At which biaxial strain in the (100) plane does the mean nearest-neighbour distance of NiPd2PtSi4 (Pm) reach 2.410 Å, within 0.001 Å? I answer this with PET-OMat-S calculations in UPET 0.3.1. Runs are available at 0, +0.8, +1.6 and +2.4 % and at no other setting.

The first calculation is at 0 %. It gives 2.391 Å. The value so far is too low. Since stretching a crystal usually moves its atoms apart, I know which side to search on, and I try +0.8 % next. It gives 2.398 Å.

According to a linear estimate from the last two runs, about +2.17 % should hit the target. The nearest available choice is +2.4 %. It yields 2.410 Å. That is within the tolerance, which ends the search.